Target: a maximum zone-centre phonon frequency without LO shift of 256.98 cm⁻¹ within 0.70 cm⁻¹ for NiCu2Pt (C2/m). Variable: pressure. Calculations: PET-OMat-S, UPET. The admissible settings are 0, 1.5, 3 and 4.5 GPa, and no others.

Starting at 3 GPa: 261.43 cm⁻¹. Above the target, with no direction known from a single run. Run 2, at 1.5 GPa: 256.71 cm⁻¹. The result lies within the tolerance around the target 256.98 cm⁻¹. The search stops after two runs. Interpolation between the runs places exactly 256.98 cm⁻¹ at about 1.59 GPa.